This search looked for a crystal among 13 crystals of space group I4/m whose mean nearest-neighbour distance was 2.7640 Å to within 0.0300 Å. Each candidate was calculated separately with PBEsol in VASP.

For each candidate, the mean atomic mass was known beforehand:

| candidate | mean atomic mass (u) |
|---|---|
| Sr2MgMoO6 | 39.1 |
| Sr2TiSnO6 | 43.8 |
| NbSnPb2O6 | 72.2 |
| Ca2ScNbO6 | 31.4 |
| Sr2NbSbO6 | 48.6 |
| Zr4HfSe10 | 88.9 |
| Sr2HfSnO6 | 56.8 |
| Sr2HfNbO6 | 54.3 |
| ScAg4 | 95.3 |
| Sr2NbSnO6 | 48.3 |
| Tl2Te5 | 149.5 |
| ScCd4 | 98.9 |
| Sr2HfTiO6 | 49.8 |

Earlier results for crystals of space group I4/m showed that those with a higher mean atomic mass mostly had a larger mean nearest-neighbour distance. This guided the choice of candidates.

1. The search began with Sr2TiSnO6, whose mean nearest-neighbour distance came out as 2.0918 Å.
2. To bring the value up toward the target, ScCd4 was taken next for its higher mean atomic mass of 98.9 u. The result was 2.9582 Å.
3. The last two results, joined by a straight line, suggested a mean atomic mass of about 86.5 u. The next run was therefore for Zr4HfSe10, at 88.9 u, and gave 2.7627 Å.

With a result within the tolerance around the target of 2.7640 Å, this crystal was taken as the match after three runs.